The question is at which pressure the density of Al2FeRu (P4/mmm) reaches 6.95 g/cm³, within 0.02 g/cm³. Calculations with PBE in VASP are used to answer it. The accessible settings are limited to 0, 2, 4 and 6 GPa.

At 0 GPa, the first calculation gives 6.85 g/cm³. Because pressure raises the density, the search can respond to a value that is too low in a definite way. It continues with 4 GPa. That run gives 7.00 g/cm³. A linear estimate based on the two most recent runs gives about 2.7 GPa. The nearest setting available is 2 GPa, and the result there is 6.92 g/cm³. Between 2 GPa and 4 GPa there is no further setting to try. The target of 6.95 g/cm³ lies between their results, yet both miss the tolerance. The nearer result, 6.92 g/cm³, belongs to 2 GPa. A linear estimate puts the crossing at about 2.8 GPa.